We calculate the effective hole mass of 8 crystals that contain potassium one after another, with TPSS in VASP 6.6.1, until one lands within 0.008 mₑ of 1.545 mₑ. A prior relaxation with r2SCAN supplies the structures used here.

The table lists the minimum direct gap of every candidate, taken from earlier calculations.

| candidate | structure | minimum direct gap (eV) |
|---|---|---|
| KYZr2O6 | P4/mmm | 3.17 |
| KScSn2O6 | Amm2 | 2.39 |
| KYTi2O6 | P4/mmm | 2.18 |
| KScHf2O6 | Amm2 | 3.83 |
| KScZr2O6 | Amm2 | 3.88 |
| KYHf2O6 | P4/mmm | 3.56 |
| KScTi2O6 | Amm2 | 3.07 |
| KYSn2O6 | P4/mmm | 2.58 |

For crystals that contain potassium, earlier results link a larger minimum direct gap to a larger effective hole mass in most cases. The search uses this to pick candidates. The search begins with KScZr2O6, whose effective hole mass is 1.803 mₑ. The result exceeds the target. We move to a smaller minimum direct gap and pick KYSn2O6 (2.58 eV), which gives 1.611 mₑ. That is too high, so the next candidate has a smaller minimum direct gap: KYTi2O6, at 2.18 eV. It gives 1.381 mₑ. The last two results, joined by a straight line, call for a minimum direct gap near 2.47 eV. Among the candidates left, KScSn2O6 at 2.39 eV comes nearest and gives 1.546 mₑ. The value falls within the tolerance, which makes this the crystal the search looks for.